# Locating the biaxial strain in the (001) plane at which Zr2HfTiN4 (P2/m) attains a given mean nearest-neighbour distance

This section reports on a search for the biaxial strain in the (001) plane at which Zr2HfTiN4 (P2/m) attains a mean nearest-neighbour distance of 2.246 Å, with a tolerance of 0.002 Å. All runs use PBEsol in VASP 6.6.1. It should be noted that results can be obtained only at 0, +1.2, +2.4 and +3.6 %.

The initial run was made at 0 % and produced 2.206 Å. It is established that stretching a crystal usually moves its atoms apart. Given that the value so far is too low, the next setting to examine is +2.4 %, and its result is 2.232 Å.

A linear estimate from the last two results places the target at about +3.7 %. The run was made at +3.6 %, the closest setting available, and yielded 2.246 Å. The result is within the tolerance, so no further runs are required.

A summary of every run described above follows, listed in the order in which the runs were completed.

| strain (%) | mean nearest-neighbour distance (Å) |
|---|---|
| 0 | 2.206 |
| 2.4 | 2.232 |
| 3.6 | 2.246 |